The question is which of 17 films that contain zinc reaches an ionisation energy of 7.37 eV, within 0.10 eV. We answer it by calculating one candidate after the other with PBEsol in GPAW. We start from values of band gap that were already calculated for every candidate:

| candidate | crystal structure | film | band gap (eV) |
|---|---|---|---|
| Zn2GeO4(110) | I-42d | 5.0 Å | 2.446 |
| SrZnCdAs2(11-20) | P3m1 | 6.5 Å | 0.391 |
| Zn6As3BrCl2(10-10) | P31m | 6.2 Å | 1.442 |
| MgZnO2(11-20) | P3m1 | 9.8 Å | 2.070 |
| ZnBeTeS(010) | Cm | 7.7 Å | 2.267 |
| ZnGeAsP(11-20) | R3m | 7.8 Å | 0.363 |
| ZnHgSeS(11-20) | P3m1 | 8.0 Å | 1.318 |
| ZnCl2(010) | Pna2_1 | 11.7 Å | 3.497 |
| CaZn2Sb2(11-20) | P-3m1 | 6.6 Å | 0.390 |
| Mg3Zn2CdTe6(10-10) | P31m | 20.1 Å | 1.710 |
| ZnCdO2(11-20) | R3m | 8.4 Å | 0.759 |
| Na2ZnGeO4(010) | C222_1 | 7.7 Å | 2.400 |
| Zn2AsI(11-20) | P3m1 | 6.2 Å | 1.780 |
| Zn2SO(110) | P4/mmm | 4.7 Å | 1.357 |
| MgZnCdO3(11-20) | P3m1 | 4.6 Å | 1.175 |
| ZnHgS2(11-20) | P3m1 | 3.9 Å | 2.220 |
| ZnSb(010) | Pbca | 11.5 Å | 0.344 |

Among films that contain zinc, a larger band gap has mostly gone together with a higher ionisation energy in earlier results, and this guides our choice.

First we calculate ZnGeAsP(11-20) and find 5.08 eV. This is too low, so we turn to a crystal with a larger band gap: Na2ZnGeO4(010), whose band gap is 2.400 eV. It gives 4.91 eV. The result for Na2ZnGeO4(010) moved away from the target, against the rule of thumb, so the band gap is not all that counts. We continue the search. Since we are below the target, we choose a crystal with a larger band gap. ZnCl2(010), at 3.497 eV, gives 7.38 eV. This crystal meets the requirement, which completes the search.